The question for VGaS4 (Cmmm) is at which pressure its change in volume per atom reaches -7.446 %, within 0.300 %. We are answering it with PBEsol calculations in VASP. Only 2.5, 5, 7.5 and 10 GPa are open to us as settings for the runs.

Starting from 5 GPa, we get -5.215 %. Since the value is too high and one run can't show the direction, we checked 7.5 GPa as well, which gives -7.261 %. We are now within the tolerance of the target, so no further runs are needed. In total the search took two runs.